Selection of a crystal with a required volume per atom from crystals that contain phosphorus

Which of 10 crystals that contain phosphorus has a volume per atom of 19.1 Å³, to within 0.4 Å³? Candidates are calculated one after another with PBE in the unnamed plane-wave code.

The following table lists the candidates together with their mean atomic mass, which is already known.

```
candidate	structure	mean atomic mass (u)
Sc2AlP3	P4mm	35
In3P2	Cm	81
GeP2S4	P4/mmm	38
Al3P2	P-3m1	29
GaP	P6_222	50
Li4BeP2	P6/mmm	14
AlB2P3	P4/mmm	24
GaP	R3m	50
Y2P	I4_1/amd	70
Al4P	I4/mmm	28
```

Previous results for crystals that contain phosphorus suggest that the volume per atom is mostly larger when the mean atomic mass is higher, and the candidates are chosen accordingly.

1. The first candidate is Al3P2, whose volume per atom comes out as 17.5 Å³.
2. Too low. The search turns to GeP2S4, whose mean atomic mass of 38 u is higher, and finds 17.9 Å³.
3. A straight line through the last two results puts the target at a mean atomic mass of about 65 u. Among the remaining candidates, Y2P comes nearest, with 70 u, and it gives 27.9 Å³.
4. Too high, so GaP (P6_222) is tried next, with a lower mean atomic mass of 50 u. Its result is 18.8 Å³.

This crystal therefore meets the target of 19.1 Å³ within the tolerance and is the one sought.